### Biaxial strain in the (001) plane required for a chosen minimum direct gap in MgZn2O3 (C2/m)

Target: a minimum direct gap of 1.54 eV for MgZn2O3 (C2/m), to within 0.01 eV, by varying the biaxial strain in the (001) plane. Calculations were done with PBEsol in VASP. Calculations can only be run at the following settings: -1.5, -0.75, 0, +0.75 and +1.5 %.

Starting at +1.5 %, we obtain 1.43 eV.

Starting from an extreme setting gave a value below the target. That leaves only the settings on one side, and 0 % comes next, at 1.54 eV. Close enough to 1.54 eV, so the search is complete.